Finding a crystal with a wanted maximum zone-centre phonon frequency without LO shift among crystals of space group P4/mmm

Among 14 crystals of space group P4/mmm, I looked for one with a maximum zone-centre phonon frequency without LO shift of 372 cm⁻¹, within 20 cm⁻¹, calculating the maximum zone-centre phonon frequency without LO shift with PBEsol in GPAW for one candidate at a time.

For each candidate, the mean nearest-neighbour distance has been calculated previously and is given in the following table.

```
candidate	mean nearest-neighbour distance (Å)
ZrTaC2	2.261
Pb4Se3S	3.000
CoNiSn2	2.695
TiVGe2	2.518
TiNi	2.572
TiAl3	2.774
HfTiCN	2.204
MgGaHC	2.192
ZnSiBi2	3.096
Cs2LiBiCl6	2.807
Cs2SnPbCl6	2.994
NaSb	3.249
SrCaF4	2.399
WMoSi2Ge2	2.626
```

To choose the next candidate, I relied on earlier results for crystals of space group P4/mmm: those with a larger mean nearest-neighbour distance mostly show a lower maximum zone-centre phonon frequency without LO shift. The first calculation, for Pb4Se3S, gave 171 cm⁻¹. The result being too low, the next candidate was CoNiSn2, which has a smaller mean nearest-neighbour distance (2.695 Å). It gave 188 cm⁻¹. That is too low, so I took a crystal with a smaller mean nearest-neighbour distance next: SrCaF4, with a mean nearest-neighbour distance of 2.399 Å. It gave 372 cm⁻¹. That result identifies the crystal I was looking for, and no further candidates were examined.